# Candidate selection for a required Debye temperature among crystals of space group P3m1

This memo sets out a search among 10 crystals of space group P3m1 for a Debye temperature of 254.60 K within 4.00 K, calculating one candidate at a time with SevenNet-0 in SevenNet.

For guidance, the mean atomic mass of each candidate, already known, is tabulated below.

| candidate | mean atomic mass (u) |
|---|---|
| AgPt2Ru | 149.78 |
| AlInSbAs | 84.62 |
| MgCd2CoO4 | 46.51 |
| Co2RhMo | 79.18 |
| Zn2Cd2TeSe3 | 90.01 |
| AlGa2SbAs2 | 73.01 |
| Ti2AlCu | 46.57 |
| MgCd3Te2Se2 | 96.83 |
| AlGa3In2As6 | 76.28 |
| NbSi5C6 | 25.45 |

Earlier results for crystals of space group P3m1 show that those with a higher mean atomic mass mostly have a lower Debye temperature. This guides the choice of candidates.

The first calculation, for AgPt2Ru, yields 205.31 K. The value falls short of the target. We therefore moved to MgCd3Te2Se2, whose mean atomic mass is lower at 96.83 u, and obtained 156.26 K. The result for MgCd3Te2Se2 does not follow the trend with mean atomic mass, so the mean atomic mass is clearly not all that counts. Next comes AlGa3In2As6, chosen for its lower mean atomic mass of 76.28 u because the last result was too low, and it yields 231.12 K. The straight line through the two latest results meets the target at a mean atomic mass of about 69.83 u. Among the remaining crystals AlGa2SbAs2, with 73.01 u, is closest, and its result is 244.82 K. Next comes Ti2AlCu, chosen for its lower mean atomic mass of 46.57 u because the last result was too low, and it yields 256.45 K. This is the crystal sought, and the search ends after five runs.